Here 13 crystals that contain manganese are screened for a maximum atomic spin moment of 0.603 μB, within 0.100 μB. The maximum atomic spin moment of each candidate is computed separately with PBEsol in GPAW.

Earlier calculations give the volume per atom of every candidate. These values are collected in the table below.

```
candidate,structure,volume per atom (Å³)
MnHgTe2,Cm,31.6
Mn2NiSi,F-43m,11.0
Mn3Zn5Ag2,P4/mmm,13.7
MnCd2S3,Imm2,23.3
MnGaSe2I,P2/m,25.5
Cs2MnF4,I4/mmm,19.4
TaMn2Al,Heusler,13.1
MnW,P4/mmm,13.2
MnMoB8,P2/m,7.8
TaMnGe4,C2/m,14.8
ZrMnSi2,Pmn2_1,14.3
MnZn3,P4/mmm,13.0
MnInNiAu,F-43m,15.4
```

Within crystals that contain manganese, earlier results show a trend. Those whose volume per atom is larger mostly have a maximum atomic spin moment that is larger. This trend guides which candidate is taken next.

The first calculation is for MnZn3. It yields a maximum atomic spin moment of 2.571 μB. The result is above the target. The next candidate, MnMoB8, has a smaller volume per atom of 7.8 Å³ and gives 0.621 μB. This value is within the tolerance. The search thus ends after two runs with this crystal.